For Ca3WO6 (P2_1/c), the share of Ca replaced by Mg was sought at which the formation energy equals -2.8627 eV/atom to within 0.0200 eV/atom, using VASP with PBEsol. Runs can be carried out at 0, 33.3, 66.7, 83.3 and 100 % and at no other settings.

The first run, at 83.3 %, gave -2.6075 eV/atom.

The value exceeds the target, and with a single point the direction of change is unknown. A second calculation at 33.3 % gave -2.8693 eV/atom.

With this result inside the tolerance, the search was concluded after two runs.

An exact value of -2.8627 eV/atom would be expected at approximately 34.6 %, by interpolation between the runs.